At what pressure does the volume per atom of Ta2Co3Mo3 (Amm2) come to 14.48 Å³, within 0.03 Å³? Calculations with PBE in VASP provide the answer. Only a fixed set of settings could be run, namely 0, 2.5, 5, 7.5 and 10 GPa.

My first calculation was made at 0 GPa and gave 14.55 Å³. The last result was too high, and because pressure lowers the volume per atom, the following run used 2.5 GPa. It returned 14.39 Å³. This search found no suitable setting. For the neighbouring settings 0 GPa and 2.5 GPa, the results lie on either side of 14.48 Å³, each outside the tolerance. I take 0 GPa, at 14.55 Å³, as the closest, and linear interpolation suggests about 1.1 GPa.